This section asks which pressure gives ReMoO5 (Cc) a density of 7.64 g/cm³, within 0.03 g/cm³. Each run is a SevenNet-0 calculation in SevenNet. The calculations are limited to a fixed set of settings, namely 0, 2, 4 and 8 GPa.

The search begins at 0 GPa, with a result of 7.07 g/cm³. It is well established that pressure raises the density. With the current value too low, the sensible next choice is 4 GPa, and it yields 7.37 g/cm³.

From a linear estimate based on the last two runs, the target lies at about 7.6 GPa. Running at 8 GPa, the nearest available setting, yields 7.62 g/cm³. This meets the tolerance, and the search ends here, having taken three runs in total.